### Searching among crystals that contain selenium for a chosen mean nearest-neighbour distance

To find a crystal among 10 crystals that contain selenium whose mean nearest-neighbour distance is 2.99 Å, within 0.02 Å, we run PET-OMAD-S calculations in UPET for one candidate at a time.

For each candidate, the mean atomic mass is known in advance, as listed here.

| candidate | structure | mean atomic mass (u) |
|---|---|---|
| PdSe | wurtzite | 92.70 |
| Mg3Cd4Se5S2 | R3m | 70.11 |
| Pb4Se3S | Pmm2 | 137.22 |
| Al2Ag2SeS3 | C2 | 55.61 |
| In5CuSe8 | P-42m | 90.67 |
| CdCu2SnTeSe3 | Ama2 | 90.34 |
| Ge4SnTe2Se3 | R3m | 90.13 |
| ZnAl2Se4 | Ama2 | 62.18 |
| Pb2SeS | R-3m | 131.36 |
| Cd3TeSeS | P3m1 | 95.98 |

In earlier results for crystals that contain selenium, the mean atomic mass and the mean nearest-neighbour distance mostly rise together, those with a higher mean atomic mass having a larger mean nearest-neighbour distance. We follow this trend in choosing.

For Mg3Cd4Se5S2, the first candidate, the result is 2.55 Å. The value lies below the target, so the next candidate should have a higher mean atomic mass. We choose Pb4Se3S (137.22 u) and obtain 2.99 Å. This is the crystal we wanted, and the search ended after two runs.